### Searching crystals that contain aluminium for a target maximum zone-centre phonon frequency without LO shift

The aim is to find, among 16 crystals that contain aluminium, one with a maximum zone-centre phonon frequency without LO shift of 509.4 cm⁻¹ (tolerance 20.0 cm⁻¹). Each candidate is calculated in turn with PBEsol in VASP 6.6.1. The mean atomic mass is already known for all candidates:

\begin{tabular}{lrr}
\hline
candidate & structure & mean atomic mass (u) \\
\hline
Al4As3P & R3m & 45.46 \\
ScAl2GaN4 & R3m & 28.08 \\
AlIn3P4 & P3m1 & 61.92 \\
Al3Ni2Rh & P-3m1 & 50.21 \\
Y2ScAlN4 & R-3m & 38.22 \\
Li4TaAlO6 & Amm2 & 27.64 \\
Al2In3As3P2 & R3m & 68.51 \\
Ta3AlRu2 & P4/mmm & 128.66 \\
MgAl4PbO8 & F-43m & 33.39 \\
Sc2AlGaN4 & I-4 & 30.33 \\
Al3Rh2Ru & P4/mmm & 64.64 \\
AlAsN2 & P3m1 & 32.48 \\
AlAgSiS4 & I-4 & 41.60 \\
Al2Ga3SbAs3N3 & P31m & 54.31 \\
Sc2AlInN4 & R-3m & 35.97 \\
AlIn2P3 & I-4m2 & 58.26 \\
\hline
\end{tabular}

The choice is guided by earlier results for crystals that contain aluminium: where the mean atomic mass is higher, the maximum zone-centre phonon frequency without LO shift is mostly lower.

First up is AlIn3P4: 422.9 cm⁻¹. Too low. Next is Al3Ni2Rh, with the lower mean atomic mass of 50.21 u, giving 354.9 cm⁻¹. With Al3Ni2Rh, the value went the wrong way, which shows that the mean atomic mass is not the only factor. We go on. Since the value is too low, we pick ScAl2GaN4 with its lower mean atomic mass (28.08 u) and obtain 746.3 cm⁻¹. A linear estimate from the last two results points to a mean atomic mass near 41.47 u, so we take AlAgSiS4 (41.60 u), the nearest remaining, and get 516.9 cm⁻¹. The result is within tolerance, so this is the crystal sought, and the search ends after four runs.